# Going through crystals of space group I-4m2 for one with the wanted band gap

Which of these 11 crystals of space group I-4m2 has a band gap of 2.674 eV, give or take 0.090 eV? We work through them one by one with r2SCAN runs in VASP. Below is the formation energy per candidate, as found in earlier calculations.

```json
[
  {"candidate": "AlIn2AsN2", "formation energy (eV/atom)": -0.3967},
  {"candidate": "Pb5TeSe2S2", "formation energy (eV/atom)": -0.4172},
  {"candidate": "YNbO4", "formation energy (eV/atom)": -3.3837},
  {"candidate": "MgAl2Ga", "formation energy (eV/atom)": 0.0031},
  {"candidate": "SiGe4Sn", "formation energy (eV/atom)": 0.0548},
  {"candidate": "GaIn2As2P", "formation energy (eV/atom)": -0.3913},
  {"candidate": "Si2Ge2SnC", "formation energy (eV/atom)": 0.4300},
  {"candidate": "W2Ge3C5", "formation energy (eV/atom)": 0.5103},
  {"candidate": "MgHg2Te3", "formation energy (eV/atom)": -0.4719},
  {"candidate": "Au4NCl", "formation energy (eV/atom)": 0.5532},
  {"candidate": "ZrTiO4", "formation energy (eV/atom)": -3.5187}
]
```

For crystals of space group I-4m2, past results show formation energy and band gap mostly moving in opposite directions: a higher formation energy, a smaller band gap. That steers the search. First candidate: W2Ge3C5, with a band gap of 0.000 eV. That falls short. Trying a lower formation energy with ZrTiO4 (-3.5187 eV/atom) gives 2.628 eV. Good enough. ZrTiO4 comes out at 2.628 eV, so we stop here after two runs.